It is to be determined at which strain along [001] under uniaxial stress the transverse strain of AlGa3As2P2 (Cm) is -0.18 %, with a tolerance of 0.03 %. PBE+D3(BJ) calculations in SIESTA 5.4.2 are used for this. Runs are possible at -1.5, -0.75, +0.75 and +1.5 % and at no other settings.

A first run was made at +1.5 %, giving -0.34 %. The result so far is too low. Given that a crystal that is stretched in one direction usually shrinks across it, the appropriate next setting is +0.75 %, and the value obtained with it is -0.17 %. As the target is reached within the tolerance, the search is stopped. Two runs were made in all. By interpolation between the runs, a value of exactly -0.18 % is expected at about +0.794 %.